The question is which biaxial strain in the (0001) plane brings the mean nearest-neighbour distance of ZrHfN2 (P-6m2) to 2.2572 Å, within 0.0020 Å. Runs with PBEsol in VASP are used to find it. Only the settings -3.6, -2.4, -1.2 and 0 % are accessible in the calculations.

The first run, at −2.4 %, gives 2.2321 Å. It is known that stretching a crystal usually moves its atoms apart. With the current value too low, this fixes the side on which the next setting lies. The run at 0 % gave 2.2565 Å. The result meets the target of 2.2572 Å within the tolerance. No further run is needed, and the search ends after two runs.